The task is to find, among 12 crystals that contain tungsten, one whose Fermi velocity equals 4.073 ×10⁵ m/s within 0.100 ×10⁵ m/s. Calculations with rSCAN in GPAW are done one candidate at a time. The geometries were not relaxed with the same method. They had been relaxed with r2SCAN in advance.

For every candidate, the mean atomic mass is already known. The table lists it.

<table>
<tr><th>candidate</th><th>structure</th><th>mean atomic mass (u)</th></tr>
<tr><td>TaVW2</td><td>Pmmm</td><td>149.89</td></tr>
<tr><td>NbWSiC</td><td>R3m</td><td>79.21</td></tr>
<tr><td>TiTaW2</td><td>Pmmm</td><td>149.12</td></tr>
<tr><td>TaW</td><td>Cmmm</td><td>182.39</td></tr>
<tr><td>PtIrW2</td><td>Pmm2</td><td>188.75</td></tr>
<tr><td>TaNbW2</td><td>Pmmm</td><td>160.38</td></tr>
<tr><td>PtRuW2</td><td>Pmm2</td><td>165.96</td></tr>
<tr><td>TaW</td><td>Fd-3m</td><td>182.39</td></tr>
<tr><td>TaW2Mo</td><td>Pmmm</td><td>161.15</td></tr>
<tr><td>TaWSiC</td><td>R3m</td><td>101.22</td></tr>
<tr><td>TiWSiC</td><td>R3m</td><td>67.95</td></tr>
<tr><td>NbW</td><td>Fd-3m</td><td>138.37</td></tr>
</table>

For crystals that contain tungsten, earlier results indicate that the mean atomic mass and the Fermi velocity tend to rise together. This informs which candidate to try.

The first candidate is PtRuW2. Its Fermi velocity comes out as 4.379 ×10⁵ m/s. The result lies above the target. We therefore turn to a crystal with a lower mean atomic mass: TaNbW2, at 160.38 u. Its value is 6.257 ×10⁵ m/s. Contrary to the guide, TaNbW2 took us further from the target. Evidently the mean atomic mass does not decide everything. We go on. With the value above the target, the search moved to TaWSiC, a crystal with a lower mean atomic mass (101.22 u), which gives 4.340 ×10⁵ m/s. A linear estimate from the last two results points to a mean atomic mass near 92.98 u. The closest candidate left is NbWSiC, with 79.21 u. Its value is 4.031 ×10⁵ m/s. With this result the target is met. The search ends here.